Which of these 13 crystals that contain sulfur has a maximum zone-centre phonon frequency without LO shift of 356 cm⁻¹, within 6 cm⁻¹? We find out by running PET-OMat-S+D3(BJ) in UPET on one candidate at a time.

Here is the mean nearest-neighbour distance for each candidate, taken from earlier calculations.

```
candidate    structure  mean nearest-neighbour distance (Å)
Zn3Cd3Te5S        P3m1                                 2.63
ZrHf3SeS7           Cm                                 2.55
Zn2HgS3            R3m                                 2.36
InSbS             C2/m                                 2.64
FeTeS           Pmn2_1                                 2.34
Lu2ZnS4         spinel                                 2.45
In6Te4Se3S2         Cm                                 2.65
TiSn2S6           C2/m                                 2.50
WMo3S8           P-6m2                                 2.40
Mg5TeSe2S2         R3m                                 2.52
Mo4Te4Se3S        P3m1                                 2.59
Sc4Te3S3            Cm                                 2.67
Sb4Te3Se2S          Cm                                 2.88
```

Here the mean nearest-neighbour distance helps us. For crystals that contain sulfur, earlier results show that a larger mean nearest-neighbour distance mostly means a lower maximum zone-centre phonon frequency without LO shift, so we pick candidates accordingly. We begin with Sb4Te3Se2S and get 211 cm⁻¹. That is too low, so we pick a crystal with a smaller mean nearest-neighbour distance: ZrHf3SeS7, at 2.55 Å, which gives 337 cm⁻¹. We take a linear estimate through the last two results: a mean nearest-neighbour distance of about 2.50 Å. The best match left is TiSn2S6, at 2.50 Å, which gives 348 cm⁻¹. The linear estimate from our last two results points to a mean nearest-neighbour distance of about 2.46 Å. We take Lu2ZnS4, nearest at 2.45 Å, and get 359 cm⁻¹. Here we find it: this is the crystal we are after.